The question here is which share of Se replaced by S brings the longitudinal speed of sound of PbSe (rock salt) to 3.021 km/s, within 0.020 km/s. I ran SevenNet-0 in SevenNet to find it. The available runs cover 0, 25, 50, 75 and 100 % and nothing in between.

The first run, at 75 %, gives 3.227 km/s.

Since the result is too high and one point gives no direction, I add a run at 100 %. It gives 3.304 km/s.

A linear estimate gives about 8 %. The nearest available setting is 0 %, and there the value is 2.896 km/s.

From a straight line through the last two runs I expect the target near 31 %, so I go to 25 %, the closest available. The result is 3.013 km/s.

This result meets the target within the tolerance, and four runs were enough.

I list the runs below in the same order as I carried them out.

| share replaced (%) | longitudinal speed of sound (km/s) |
|---|---|
| 75 | 3.227 |
| 100 | 3.304 |
| 0 | 2.896 |
| 25 | 3.013 |